The question here: at what isotropic strain does the width of the top valence band of Cs2AgBiBr6 (Fm-3m) reach 1.27 eV, within 0.01 eV? We answer it with LDA calculations in the unnamed plane-wave code. Keep in mind that the runs are limited to 0, +0.75, +1.5, +2.25 and +3 %.

A first run at +3 % comes out at 1.12 eV.

We started at the edge of the range and landed too low. From here the search can only go one way, so we try +1.5 %. This gives 1.26 eV. This is within the tolerance, and no further runs are needed.